The target is a minimum direct gap of 0.42 eV, within 0.08 eV, among 12 crystals that contain nitrogen. Calculations with PBE in FLEUR MaX-R8.1 were done for one candidate at a time. Prior to the calculations reported here, each structure was relaxed with PBEsol. The table below gives the mean atomic mass of every candidate, which was known beforehand.

| candidate | structure | mean atomic mass (u) |
|---|---|---|
| Sc2AlN3 | Immm | 26.5 |
| ScAlN2 | C2/m | 25.0 |
| AlN | wurtzite | 20.5 |
| Y2Sc2InN5 | R3m | 45.3 |
| MgZrN2 | Ima2 | 35.9 |
| AlBPN | P3m1 | 20.7 |
| Sc4InN5 | I4/m | 36.5 |
| Y3InN4 | P4/mmm | 54.7 |
| Ga3InN4 | Cm | 47.5 |
| InBN2 | R-3m | 38.4 |
| Si5GeN8 | R-3m | 23.2 |
| Ca6SbPN2 | P4/mmm | 42.1 |

For crystals that contain nitrogen, earlier results suggest that a higher mean atomic mass usually goes with a smaller minimum direct gap. This trend helped to decide which candidate to try next.

1. The search started with ScAlN2, giving a minimum direct gap of 1.71 eV.
2. As this is too high, a crystal with a higher mean atomic mass was needed, and InBN2, at 38.4 u, gives 0.75 eV.
3. Based on a straight line through the last two results, the mean atomic mass needed is about 43.0 u. The closest remaining candidate is Ca6SbPN2 (42.1 u), giving 0.54 eV.
4. A linear estimate based on the last two results suggests a mean atomic mass of about 44.2 u. Of the remaining crystals, Y2Sc2InN5 (45.3 u) lies nearest to this, and its result is 1.21 eV.
5. The result for Y2Sc2InN5 moved away from the target, against the rule of thumb, so the mean atomic mass is clearly not all that matters. The search continues below. Since the result is too high, I moved to Y3InN4, whose mean atomic mass is higher at 54.7 u, and this gives 0.48 eV.

The result is within the tolerance of the target, which means this is the crystal being looked for. The search took five runs.